Adjustment of the lattice parameter b of Bi2Te2Se (single layer) through the share of Bi replaced by Sb

The share of Bi replaced by Sb at which the lattice parameter b of Bi2Te2Se (single layer) reaches 7.354 Å, within 0.020 Å, is determined from calculations with SevenNet-l3i5 in SevenNet. Only the settings 0, 25, 50, 75 and 100 % could be sampled in the runs.

The initial run is performed at 50 % and gives 7.432 Å. As the value is too high and one run gives no indication of the direction to take, the calculation is repeated at 75 %, yielding 7.418 Å. The target has not yet been reached in the direction taken, and the search is continued at 100 %, where 7.314 Å is obtained. No setting was found within the tolerance. The target, 7.354 Å, falls between the values for the neighbouring settings 75 % and 100 %, of which 100 % comes closest with 7.314 Å. A straight line between them gives the target at approximately 90 %.

A complete list of the runs, arranged in the sequence in which they were carried out, is given in the table below.

```json
[
  {"share replaced (%)": 50, "b (Å)": 7.432},
  {"share replaced (%)": 75, "b (Å)": 7.418},
  {"share replaced (%)": 100, "b (Å)": 7.314}
]
```